Which of 10 crystals of space group R-3m has a transverse speed of sound of 1.578 km/s, within 0.090 km/s? The transverse speed of sound is calculated for one candidate at a time with PET-OMAD-S in UPET.

Previous calculations give the following volumes per atom for the candidates.

| candidate | volume per atom (Å³) |
|---|---|
| Hf2SiC | 15.264 |
| NaLuS2 | 21.230 |
| AgInTe2 | 26.113 |
| CsLuS2 | 26.871 |
| Lu2ZrB6 | 10.441 |
| NaHF2 | 12.113 |
| Sc2GaInN4 | 11.059 |
| K2HCl | 26.569 |
| TaWGe2 | 17.009 |
| NbMo | 16.813 |

Previous calculations on crystals of space group R-3m show that a lower transverse speed of sound is mostly found together with a larger volume per atom. The next candidate is chosen with this in mind.

The search starts with Hf2SiC, and the result is 2.676 km/s. Since the value exceeds the target, the next candidate has a larger volume per atom. This is NaLuS2 (21.230 Å³), which yields 2.254 km/s. The last value being too high, AgInTe2 follows, with a larger volume per atom of 26.113 Å³. It returns 1.635 km/s. This crystal therefore meets the requirement, and the search concludes after three runs.